### Target phonon-limited electron mobility at 300 K of SrTe (rock salt): search over the pressure

We search for the pressure that gives SrTe (rock salt) a phonon-limited electron mobility at 300 K of 80.5 cm²/(V s) within 0.9 cm²/(V s). The phonon-limited electron mobility at 300 K is calculated with PBEsol in Quantum ESPRESSO. For the mobility, the bands were fitted to HSE06 in VASP, and the electron–phonon couplings come from a GGA in Quantum ESPRESSO. Only the settings 0, 0.5, 1 and 2 GPa are available for calculation.

Run 1 is at 0 GPa and gives 71.0 cm²/(V s). A value that is too low at the end of the range leaves only one direction open. This was the case for the first run. The next run used 1 GPa. The calculation gave 80.3 cm²/(V s). This is within the tolerance. The search is complete.